Goal: pick, from 13 crystals that contain gallium, a crystal with a maximum zone-centre phonon frequency without LO shift of 648 cm⁻¹ within 20 cm⁻¹. The maximum zone-centre phonon frequency without LO shift comes from PBEsol runs in SIESTA, one candidate at a time.

The table below lists the bulk modulus of each candidate from earlier calculations.

```
candidate           bulk modulus (GPa)
GaInS2 (P4/mmm)                  69.85
GaInO3 (P6_3/mmc)               180.39
AlGa2As3 (Imm2)                  70.50
GaInSb2 (P3m1)                   45.55
GaP (zinc blende)                84.94
YGaN2 (P-4m2)                   131.80
AlGaIn2O6 (P-6m2)               183.68
YGaN2 (P4/mmm)                  164.43
GaN (wurtzite)                  181.13
LaGa3 (Cu3Au type)               68.43
AlGa2Sb3 (I-4m2)                 52.80
KMg2Ga (F-43m)                   24.35
AlGaSbP (Pmm2)                   65.04
```

Earlier results show a trend within crystals that contain gallium. A higher bulk modulus mostly comes with a higher maximum zone-centre phonon frequency without LO shift, which points to the next candidate.

First, YGaN2 (P4/mmm) yields 541 cm⁻¹. The value undershoots, so we select AlGaIn2O6, whose bulk modulus of 183.68 GPa is higher. This gives 730 cm⁻¹. The straight line through the two latest results hits the target near a bulk modulus of 175.33 GPa. GaInO3, at 180.39 GPa, is the nearest remaining choice and returns 661 cm⁻¹. This crystal fits the target of 648 cm⁻¹, and the search stops here.